The task is to find the biaxial strain in its plane at which the film height of Hf3Se5S (single layer) reaches 3.129 Å, within 0.004 Å. Calculations with SevenNet-l3i5+D3(BJ) in SevenNet answer this. Calculations are available only at 0, +0.8, +1.6 and +2.4 %.

At 0 %, the first run gives 3.184 Å. The first run used an extreme setting. Its value was too high. Only settings on one side remain. The next run uses +1.6 %. It gives 3.129 Å. This value is close enough to the target. The search is complete.